Which of the crystals that contain tin has the effective hole mass we need

Here is how I searched 13 crystals that contain tin for an effective hole mass of 0.69 mₑ, to within 0.03 mₑ. Each candidate was calculated separately with optB88-vdW in CP2K. The table below lists the minimum direct gap of each candidate, which I took from earlier calculations.

| candidate | minimum direct gap (eV) |
|---|---|
| BaSnO2 (P4mm) | 1.396 |
| Pt3SnS8 (C2/m) | 1.056 |
| KLiSn4Cl10 (I422) | 2.992 |
| SnPbI4 (R-3m) | 2.027 |
| Sn5Te2SeS2 (I4mm) | 0.417 |
| Sn3Se2S4 (P-3m1) | 0.590 |
| KLiSn4I10 (I422) | 1.504 |
| TiSn2S6 (P-3m1) | 0.510 |
| SrLi2SnS4 (I-42m) | 2.358 |
| Hf2SnS6 (C2/m) | 1.164 |
| Si3Sn2C5 (P3m1) | 2.378 |
| SnPSe3 (C2/m) | 0.498 |
| HfSnO4 (I4_1/a) | 3.128 |

For crystals that contain tin, previous results suggest that a larger minimum direct gap tends to mean a larger effective hole mass, and I picked candidates accordingly. I began with BaSnO2 and found an effective hole mass of 0.99 mₑ. That was too high. I tried Sn3Se2S4 next, with a minimum direct gap of 0.590 eV, which is smaller, and found 0.68 mₑ. That makes this the crystal I was after, matching 0.69 mₑ closely enough.